The aim was to find, among 12 crystals of three elements, one whose maximum zone-centre phonon frequency without LO shift is 220 cm⁻¹ to within 20 cm⁻¹, calculating candidates one after another with MACE-MPA-0 in MACE 0.3.16. The candidates and their known mean atomic mass are as follows.

| candidate | mean atomic mass (u) |
|---|---|
| MnFeNi2 (C2/m) | 57 |
| TiIn3O6 (R3) | 49 |
| Al2CoRh (Imm2) | 54 |
| Zn2TeS (P4/mmm) | 73 |
| Si5GeC4 (I-4m2) | 26 |
| Zr2TiSe6 (P-3m1) | 78 |
| NbCr2Si6 (C222) | 41 |
| Ca2GeO4 (Pbam) | 31 |
| NbAg3O4 (C2/c) | 60 |
| Si3Sn2C3 (P3m1) | 45 |
| Ga2CO (P-6m2) | 42 |
| Ru3WO8 (Cmmm) | 51 |

For crystals of three elements, earlier results show a lower maximum zone-centre phonon frequency without LO shift mostly where the mean atomic mass is higher, so this trend guides the search.

The search began with NbAg3O4, with a result of 684 cm⁻¹. The value is above the target, and the next candidate therefore has a higher mean atomic mass. For Zr2TiSe6, with 78 u, the result is 210 cm⁻¹. With this the target of 220 cm⁻¹ is met within the tolerance, and this crystal is the answer.